Among 14 crystals that contain yttrium, we look for a band gap of 1.570 eV within 0.200 eV, computing each candidate with mBEEF in VASP. We start from the mean atomic mass, which is known for all candidates:

| candidate | structure | mean atomic mass (u) |
|---|---|---|
| LaYIn2O6 | P4/mmm | 55.3 |
| YScIn2N4 | R3m | 52.4 |
| LaYSe3 | Pnma | 92.9 |
| LaYAl2O6 | P4/mmm | 37.8 |
| La3YO | Pm-3m | 104.3 |
| YScIn2N4 | P2/m | 52.4 |
| YAgO2 | R-3m | 57.2 |
| YVO4 | I4_1/a | 34.0 |
| LaYTi2O6 | P4/mmm | 42.0 |
| LaLu2YO6 | P4/mmm | 67.4 |
| LaYSc2O6 | P4/mmm | 41.4 |
| YGa5Co | P4/mmm | 70.9 |
| YPb3 | Cu3Au type | 177.6 |
| Y2O3 | P-3m1 | 45.2 |

Among crystals that contain yttrium, a higher mean atomic mass has mostly gone together with a smaller band gap in earlier results, and the search makes use of this.

The search opens with YVO4. Its band gap is 3.141 eV. Since the result is too high, we go to a higher mean atomic mass: LaLu2YO6, at 67.4 u, gives 1.552 eV. That is within the tolerance, so the search has found its crystal.